### Choosing the biaxial strain in the (001) plane that gives Ti2SiGeO8 (Immm) a wanted volume per atom

At which biaxial strain in the (001) plane does the volume per atom of Ti2SiGeO8 (Immm) come to 9.73 Å³, within 0.01 Å³? This is answered with calculations in LAMMPS 22 Jul 2025, using rigid-ion Morse. We can run calculations at the following settings only: 0, +0.5, +1 and +1.5 %.

The search starts at 0 %. The result is 9.66 Å³. The last value was too low. It is known that stretching a crystal usually gives it more volume. We therefore try +1 %. With this setting the result is 9.80 Å³.

A straight line through the two latest runs suggests about +0.50 %. The run is made at +0.5 %, the closest available setting. It gives 9.73 Å³. That meets the target of 9.73 Å³. No further runs are needed.